# Finding the biaxial strain in the (100) plane that gives Pt4Si3Ge (Pm) a chosen density

Calculations with SevenNet-l3i5 in SevenNet are used to find out at which biaxial strain in the (100) plane the density of Pt4Si3Ge (Pm) equals 12.39 g/cm³, within 0.02 g/cm³. Only the following settings are available for runs: -3.6, -2.4, -1.2 and 0 %.

The first run, at −2.4 %, gives 12.44 g/cm³.

At this stage the value is too high. Physics helps with the next step: stretching a crystal usually lowers its density. We therefore choose −1.2 %, which gives 12.36 g/cm³. No setting meets the target of 12.39 g/cm³. Its value lies between the results for the neighbouring settings −2.4 % and −1.2 %, but both miss the tolerance. The nearer one is −1.2 %, which gives 12.36 g/cm³. Interpolating linearly between them, the target would be reached at about −1.7 %.